### Adjusting thickness of a film with (100) faces to reach a chosen minimum direct gap in MgAg2GeTe4 (I-42m)

This search varies the thickness of a film with (100) faces for MgAg2GeTe4 (I-42m). The target minimum direct gap is 0.56 eV, within 0.05 eV. Each run is a calculation with PBEsol in the unnamed plane-wave code. Runs are possible only at 6.3, 9.5, 12.7 and 15.8 Å.

First run at 6.3 Å. Result: 1.40 eV. The value from the first run is too high. That run used an extreme setting, so only one direction is left. We take 9.5 Å next. The result is 0.55 eV. The target 0.56 eV is met within the tolerance. The search ends here.